Mg (hcp): the pressure needed for a wanted maximum zone-centre phonon frequency without LO shift

The aim is to find the pressure at which Mg (hcp) has a maximum zone-centre phonon frequency without LO shift of 271 cm⁻¹, to within 1 cm⁻¹. I use LDA in SIESTA. Runs are available at 0, 0.5, 1 and 2 GPa and at no other settings.

Starting at 0 GPa, I get 258 cm⁻¹.

My first run used the setting at one end of the range, and its result came out too low. That leaves only settings on one side, so I ran 0.5 GPa next, which gives 264 cm⁻¹.

From a straight line through the last two points, the target lies at roughly 1.08 GPa. I use 1 GPa and get 271 cm⁻¹.

This result lies within the tolerance of the target, and I stop after three runs.